### WMo (Cmmm): finding the biaxial strain in the (100) plane that gives the wanted volume per atom

We look for the biaxial strain in the (100) plane at which the volume per atom of WMo (Cmmm) reaches 15.54 Å³, within 0.02 Å³, and answer this with LDA calculations in Quantum ESPRESSO. We restrict the search to 0, +0.8, +1.6 and +2.4 %, since the setup allows runs at these settings only.

The first result is 15.23 Å³, at 0 %.

The last run leaves the value too low. It is known that stretching a crystal usually gives it more volume. Accordingly, the next run takes +0.8 %, giving 15.38 Å³.

A straight line through the last two runs reaches the target at about +1.65 %. The nearest available setting is +1.6 %, and it gives 15.54 Å³.

The value is close enough to 15.54 Å³, so no further runs follow.